### Which biaxial strain in the (100) plane brings the density of HfTaSe2S2 (Pm) to a set value?

The task is to find the biaxial strain in the (100) plane at which HfTaSe2S2 (Pm) has a density of 7.47 g/cm³, within 0.03 g/cm³. Calculations with PBE+D3(BJ) in VASP provide the answer. Only the settings -1.5, 0, +1.5 and +3 % are available for runs.

A first calculation at 0 % gives 7.64 g/cm³.

The current value is too high. From physics we know that stretching a crystal usually lowers its density, so +1.5 % is the sensible next choice. It yields 7.46 g/cm³. That meets the target within the tolerance. The search ends here, after two runs.